Among 11 crystals that contain aluminium, one was sought with an effective electron mass of 0.325 mₑ, within 0.010 mₑ. The PBEsol calculations, run in SIESTA, took one candidate at a time. The atomic positions and cells came from an earlier relaxation with PBE. The table below shows the minimum direct gap for every candidate, taken from earlier calculations.

```json
[
  {"candidate": "AlGaSbP", "structure": "I2_12_12_1", "minimum direct gap (eV)": 0.40},
  {"candidate": "YAl4N5", "structure": "R-3m", "minimum direct gap (eV)": 1.23},
  {"candidate": "CaAl4PbTe8", "structure": "P422", "minimum direct gap (eV)": 1.62},
  {"candidate": "ScAl5N6", "structure": "R3", "minimum direct gap (eV)": 3.88},
  {"candidate": "ScAl2InO6", "structure": "R3", "minimum direct gap (eV)": 3.38},
  {"candidate": "AlGa4P5", "structure": "I-4", "minimum direct gap (eV)": 1.99},
  {"candidate": "ScAlGaInO6", "structure": "Cm", "minimum direct gap (eV)": 2.60},
  {"candidate": "YAlGa2N4", "structure": "Pm", "minimum direct gap (eV)": 1.97},
  {"candidate": "Al2AsP", "structure": "P3m1", "minimum direct gap (eV)": 1.75},
  {"candidate": "YScAl2Ga4N8", "structure": "I-4m2", "minimum direct gap (eV)": 2.20},
  {"candidate": "Al3BN4", "structure": "Cm", "minimum direct gap (eV)": 3.85}
]
```

For crystals that contain aluminium, earlier results suggested that a larger minimum direct gap usually meant a larger effective electron mass, so the search followed that lead. First came YScAl2Ga4N8, and its effective electron mass turned out to be 0.229 mₑ. The value was too low, pointing to a larger minimum direct gap. The next candidate, ScAlGaInO6 with 2.60 eV, gave 0.324 mₑ. With that result, the search had found its crystal after two runs.